Calculations with SCAN in VASP are used to find out at which biaxial strain in the (001) plane the band gap of ZrHfO4 (P-4m2) equals 4.52 eV, to within 0.03 eV. The calculations start from structures that were relaxed earlier with PBE. The set of settings for which runs can be carried out is fixed to -1.2, 0, +1.2 and +2.4 %.

The first run, at 0 %, gives 4.75 eV.

This is above the target, and a single run does not show which way to move, so a second run is made at +1.2 %. It gives 4.52 eV. The search is complete after two runs, because this value is within the tolerance.